# The lattice parameter b of SiGe3O8 (P2/m) as a function of share of Ge replaced by Sn

At which share of Ge replaced by Sn does the lattice parameter b of SiGe3O8 (P2/m) reach 2.943 Å, within 0.010 Å? We answered this with calculations using PBE in VASP. The available runs are restricted to 0, 33.3, 66.7 and 100 %, and intermediate settings were not computed.

We started at 0 %, which gives 2.854 Å.

With the first run at an extreme setting giving too low a value, there was only one way to go, and 33.3 % was run next, giving 2.946 Å. That is close enough to the target, 2.943 Å, and the search stops here after two runs.